Finding the biaxial strain in the (010) plane that gives B5P3N2 (Imm2) a chosen mean nearest-neighbour distance

This section asks what biaxial strain in the (010) plane brings the mean nearest-neighbour distance of B5P3N2 (Imm2) to 1.718 Å. A tolerance of 0.001 Å applies, and the calculations use PBEsol in VASP 6.6.1. The accessible settings are limited to 0, +1, +2 and +3 %.

The search begins at 0 %, which yields 1.709 Å.

Because stretching a crystal usually moves its atoms apart, the search can respond to a value that is too low in a definite way. It continues with +1 %. That run gives 1.718 Å. With this value the target is reached within the tolerance. The search is complete.